We want to find the biaxial strain in the (0001) plane at which the mean nearest-neighbour distance of GeSb2Te4 (R3m) comes to 3.0081 Å, to within 0.0030 Å, and use rev-vdW-DF2 calculations in VASP 6.6.1 for this purpose. The calculations can only be run at the following settings: -3, -1.5, 0, +1.5 and +3 %.

We start at 0 % and obtain 2.9920 Å. Our current result is too low. We know from physics that stretching a crystal usually moves its atoms apart. This points to +3 % as the next setting, and the calculation gives 3.0233 Å. Drawing a straight line through the last two results, we expect the target near +1.5 %. We run the closest available setting, +1.5 %, and obtain 3.0071 Å. This agrees with the target within the tolerance, which concludes the search.